Out of 11 molybdenum-doped crystals that contain nitrogen, we want the one with a change in volume per atom of 1.66 %, give or take 0.05 %. Each candidate gets its own PBEsol run in the unnamed code.

The table below shows the distance to the site's neighbours for each candidate. We have these from earlier calculations.

```
candidate   crystal structure                                                                defect  mean distance to neighbours (Å)
GaN                  wurtzite                                            Mo-doped, cell of 36 atoms                            2.006
Ta3NbN4O4                  Cm                                            Mo-doped, cell of 48 atoms                            2.018
HfTi3CN3                  R3m  Mo-doped, +4.5% biaxial strain in the (0001) plane, cell of 32 atoms                            2.223
ZrHfTiN3                 P3m1                                            Mo-doped, cell of 24 atoms                            2.237
Ti3NbCN3                  R3m                                            Mo-doped, cell of 32 atoms                            2.158
Ta3CN2                    R32                                            Mo-doped, cell of 24 atoms                            2.214
ZrHf2Ti2N5               C2/m                                            Mo-doped, cell of 30 atoms                            2.250
ZrHfTi2N4                C2/m                                            Mo-doped, cell of 32 atoms                            2.204
Mg2TaN3                  C2/m                                            Mo-doped, cell of 36 atoms                            2.089
HfTi2CN2                 Imm2                                            Mo-doped, cell of 30 atoms                            2.206
Zr2Hf3N5                 R-3m                                            Mo-doped, cell of 30 atoms                            2.272
```

Earlier results on molybdenum-doped crystals that contain nitrogen tell us something. Distances to the site's neighbours and changes in volume per atom mostly move in opposite directions there. A larger distance to the site's neighbours points to a smaller change in volume per atom. That guides the search.

Let's begin with Mo-doped ZrHfTiN3. We get -1.22 %.

The value is too low, so we move to a smaller distance to the site's neighbours. We take Mo-doped GaN (2.006 Å) and get 1.65 %.

That is close enough to 1.66 %. We are done after two runs.